**Searching crystals of two elements for a wanted density**

The task is to find, among 10 crystals of two elements, one with a density of 7.23 g/cm³ within 0.30 g/cm³. Each candidate is calculated in turn with PBEsol in the unnamed code. Known in advance is the mean atomic mass of every candidate:

```json
[
  {"candidate": "Si5Ge (P-3m1)", "mean atomic mass (u)": 36},
  {"candidate": "Mn3Ga (Pm-3n)", "mean atomic mass (u)": 59},
  {"candidate": "In3Sn (C2/m)", "mean atomic mass (u)": 116},
  {"candidate": "GaSb (zinc blende)", "mean atomic mass (u)": 96},
  {"candidate": "MnAg (CsCl type)", "mean atomic mass (u)": 81},
  {"candidate": "Ta2W (P-3m1)", "mean atomic mass (u)": 182},
  {"candidate": "ZrCu (Cmcm)", "mean atomic mass (u)": 77},
  {"candidate": "CuAg3 (Cu3Au type)", "mean atomic mass (u)": 97},
  {"candidate": "Li3Sb (I4/mmm)", "mean atomic mass (u)": 36},
  {"candidate": "In2O3 (R-3)", "mean atomic mass (u)": 56}
]
```

Among crystals of two elements, a higher mean atomic mass has mostly gone with a higher density in earlier results, so the search uses this as a guide.

For GaSb, the first candidate, the calculation gives 5.57 g/cm³. Below the target: a higher mean atomic mass is needed, and In3Sn, at 116 u, gives 7.43 g/cm³. This is the crystal that was looked for, so the search ends here.